At which biaxial strain in its plane does the band gap of GaInSe2 (single layer) attain 1.54 eV, within a tolerance of 0.02 eV? This question is addressed by PBEsol calculations in GPAW. In the present work, only the settings -0.75, 0, +0.75 and +1.5 % were accessible to calculation.

At 0 %, the first result is 1.68 eV. The first value is above the target, and a single point cannot show the trend. A run at +1.5 % therefore follows, giving 1.38 eV.

A linear estimate from the last two runs gives about +0.70 %. The nearest setting that can be used is +0.75 %, yielding 1.53 eV. This value lies within the tolerance, and the search therefore ends after three runs.